We look for the strain along [001] under uniaxial stress at which the band gap of HfGe2SnO8 (I-4) reaches 2.33 eV, within 0.01 eV, using PBEsol in SIESTA. Only the settings -1.6, -0.8, 0, +0.8 and +1.6 % are available for runs.

First, at 0 %: 2.30 eV. That is too low, and one run does not show which way to go, so a second run follows at +0.8 %. It gives 2.27 eV. Drawing a straight line through the last two points puts the target near -0.80 %. We run the closest available setting, -0.8 %, and get 2.33 eV. The target of 2.33 eV is thus met within the tolerance after three runs.